The question is which of 13 crystals of space group P-3m1 that contain ruthenium has a density of 15.55 g/cm³, within 0.40 g/cm³. The density is calculated for one candidate at a time with PBEsol in GPAW 26.7.0.

The following table lists each candidate with its mean atomic mass.

```
candidate	mean atomic mass (u)
Co2RuSi6	43.05
IrRu	146.64
NbCrRu4N6	52.77
Al6Cu2Ru	43.34
RhRu	101.99
RuMoN2	56.26
PtRu2	132.41
Zr2AlRu3	85.44
CoRu	80.00
Ru3Mo2	99.02
Ni2RuGe6	72.69
AlCu2Ru	63.79
CoIr2Ru3	124.43
```

This search draws on earlier results for crystals of space group P-3m1 that contain ruthenium. In those, the density was mostly higher when the mean atomic mass was higher. The next candidate is chosen accordingly.

1. The first candidate is Ru3Mo2. Its density comes out as 11.59 g/cm³.
2. The value is too low. The search moves to a higher mean atomic mass. For CoIr2Ru3, with 124.43 u, the result is 15.68 g/cm³.

This crystal meets the target of 15.55 g/cm³. The search ends here.